### Tuning the band gap of YScGaN3 (Imm2) by pressure

The question is which pressure gives YScGaN3 (Imm2) a band gap of 2.63 eV, allowing 0.01 eV. It is settled by GLLB-SC calculations in GPAW. All structures were first relaxed with PBEsol. Runs exist for 0, 5, 10 and 15 GPa only.

Starting at 5 GPa yields 2.57 eV. This is too low. A single run does not show which way to go, so a second run is made at 15 GPa. It gives 2.47 eV. The last two runs, joined by a straight line, point to roughly -1.0 GPa. 0 GPa is the closest setting available and yields 2.63 eV. Here the result is close enough to 2.63 eV to fall within the tolerance, which ends the search.

In the table that follows, each run is given in the order it was carried out.

```
pressure (GPa)  band gap (eV)
5                        2.57
15                       2.47
0                        2.63
```